## Tuning the lattice parameter c of In2SbAs (P3m1) through the pressure

The task was to set the pressure so that In2SbAs (P3m1) had a lattice parameter c of 7.248 Å, within 0.009 Å. Calculations with r2SCAN in VASP 6.6.1 answered it. We could run the calculations at 0, 1.5, 3 and 4.5 GPa and at no other settings.

The search began at 4.5 GPa, which gave 7.191 Å.

The current value was too low. The next step followed from the fact that pressure usually shortens the lattice parameters. We chose 3 GPa. It gave 7.242 Å.

That fell within the tolerance. No further run was needed.